The ionisation energy of MoTe2 (P6_3/mmc) is to be brought to 4.993 eV, within 0.007 eV, by adjusting the number of layers. Each run is an optB88-vdW calculation in SIESTA. Structural relaxation had been carried out earlier with rev-vdW-DF2. The settings open to calculation are restricted to 1, 2, 3 and 4 layers.

A first run at 2 layers gives 4.915 eV. The result lies below the target. To learn which way to go, a second calculation is made at 3 layers, giving 4.872 eV. The previous step led away from the target. Reversing direction, a run at 1 layer yields 4.990 eV. That result lies within the tolerance, and the search is complete.